SiC (zinc blende): the biaxial strain in the (001) plane needed for a target volume per atom

Target: a volume per atom of 10.62 Å³, within 0.03 Å³, for SiC (zinc blende). Setting varied: biaxial strain in the (001) plane. Method: PBEsol in VASP 6.6.1. Only the settings -2, -1, 0, +1 and +2 % can be computed.

A first calculation at 0 % returns 10.35 Å³. The value so far is too low. Since stretching a crystal usually gives it more volume, the next run uses +1 %, which gives 10.49 Å³.

The linear estimate from the last two runs is about +1.9 %. The closest setting available is +2 %, which gives 10.62 Å³. The value falls within the tolerance, and no further runs are needed.